The target is a uniaxial stress of -0.34 GPa for K2SiF6 (Fm-3m), with a tolerance of 0.03 GPa. We vary the strain along [001] under uniaxial stress and compute each setting with PET-OMat-S in UPET 0.3.1. Runs are possible only at -1.6, -0.8, +0.8 and +1.6 %, and the search therefore stays within this set.

The first run, at +1.6 %, gives 0.35 GPa.

So far the value is too high. We know that more stretching needs more tensile stress. The next run therefore uses +0.8 % and returns 0.18 GPa.

Drawing a straight line through the last two results, we expect the target at about -1.65 %. The run at -1.6 %, the nearest setting, yields -0.34 GPa.

With this result inside the tolerance around the target of -0.34 GPa, the search concludes after three runs.